## Identifying a candidate with the required surface energy among films with (10-10) faces

Among 10 films with (10-10) faces, one is sought whose surface energy equals 2.54 J/m² to within 0.08 J/m². Calculations with PET-OMAD-S in UPET are made for a single candidate at a time. Earlier calculations give the following values of mean nearest-neighbour distance for the candidates.

| candidate | crystal structure | film | mean nearest-neighbour distance (Å) |
|---|---|---|---|
| MnBe2(10-10) | P6_3/mmc | 7.1 Å | 2.090 |
| GaSb(10-10) | wurtzite | 11.4 Å | 2.617 |
| Sn3Te2Se(10-10) | P-3m1 | 7.6 Å | 2.879 |
| Pd2Si(10-10) | P-62m | 22.4 Å | 2.436 |
| Ti3Ta3Cu2Ru4(10-10) | P-3m1 | 7.6 Å | 2.534 |
| Pb2SeS(10-10) | R-3m | 3.7 Å | 2.697 |
| PtTeSe(10-10) | P-3m1 | 17.0 Å | 2.582 |
| BaAu5(10-10) | P6/mmm | 4.0 Å | 2.804 |
| Zn3Cd3TeSe3S2(10-10) | P31m | 12.6 Å | 2.413 |
| ZnS(10-10) | P6_3mc | 13.3 Å | 2.265 |

The choice is guided by earlier results for films with (10-10) faces, in which a larger mean nearest-neighbour distance usually accompanies a lower surface energy. The search starts with Pb2SeS(10-10), which gives 0.48 J/m². With the value below the target, a candidate with a smaller mean nearest-neighbour distance is needed, and MnBe2(10-10) (2.090 Å) gives 3.32 J/m². Linear estimate from the last two results: mean nearest-neighbour distance about 2.257 Å. Closest remaining candidate: ZnS(10-10), at 2.265 Å. Result: 0.61 J/m². The search ends without a match. Judging by the results so far and the rule used to guide the search, the sought crystal should have a mean nearest-neighbour distance between 2.090 Å and 2.265 Å, yet none of the untried candidates falls within that range. The closest result was that of MnBe2(10-10), at 3.32 J/m².